Calculations with PBE+D3(BJ) in the unnamed plane-wave code are used to find a biaxial strain in the (0001) plane for ZrNb2SnS8 (P3m1). At that setting, the volume per atom should equal 19.698 Å³ within 0.050 Å³. Runs are possible at -1.6, -0.8, 0, +0.8 and +1.6 %, and at no other setting.

The first run, at 0 %, gives 20.224 Å³.

The current value is too high. We recall that stretching a crystal usually gives it more volume. This points to -1.6 % as the next setting, and the calculation gives 19.720 Å³.

This is within the tolerance. No further run is needed.